For In3SbAs2 (I-4m2), the density depends on share of In replaced by Al. Which value gives 5.140 g/cm³, within 0.080 g/cm³? SevenNet-l3i5 calculations in SevenNet 0.13.0 decide. We may pick from 0, 16.7, 66.7, 83.3 and 100 %. No other setting can be run.

First try: 0 %. This gives 5.348 g/cm³. Because the first run sat at the end of the range and came out too high, only one side can be searched. 16.7 % is tried next. It yields 5.160 g/cm³. The result matches 5.140 g/cm³ within the tolerance. We stop here.